The aim was to find which of 11 crystals that contain tellurium had a density of 9.3 g/cm³, within 0.2 g/cm³. The density was calculated for one candidate at a time with OFR2 in VASP.

Known values of mean atomic mass for the candidates are listed below.

| candidate | mean atomic mass (u) |
|---|---|
| ZrTe (WC type) | 109 |
| HfTe (NiAs type) | 153 |
| Lu4GeSnTe2 (I-4) | 143 |
| PdPtTe4 (P-3m1) | 135 |
| SiTe2 (I-42d) | 94 |
| CdAu2GeTe4 (I-42m) | 136 |
| GeTe (R3m) | 100 |
| CdTe (zinc blende) | 120 |
| CuAgHgSnTe4 (C2) | 125 |
| HfTe (WC type) | 153 |
| BeTe (zinc blende) | 68 |

For crystals that contain tellurium, earlier results indicated that the density is mostly higher where the mean atomic mass is higher. This was used to pick candidates.

First, SiTe2 was calculated, giving 4.8 g/cm³.

The result was below the target, and the next candidate was chosen with a higher mean atomic mass. This was HfTe (NiAs type) (153 u), which gave 11.2 g/cm³.

A linear estimate from the last two results placed the target near a mean atomic mass of 135 u. The closest remaining candidate was PdPtTe4, at 135 u, which gave 9.2 g/cm³.

With this, the crystal matching 9.3 g/cm³ had been found, after three runs.